We want the share of S replaced by Te at which SiS2 (Ibam) has a band gap of 0.869 eV, give or take 0.100 eV. The runs below use r2SCAN+D3(BJ) in VASP. Only the following settings are available for the runs: 0, 25, 50, 75 and 100 %.

A first calculation at 25 % comes out at 2.160 eV.

Too high, but a single run doesn't show the trend. A second run at 75 % gives 0.916 eV. That is within the tolerance, so the search stops here.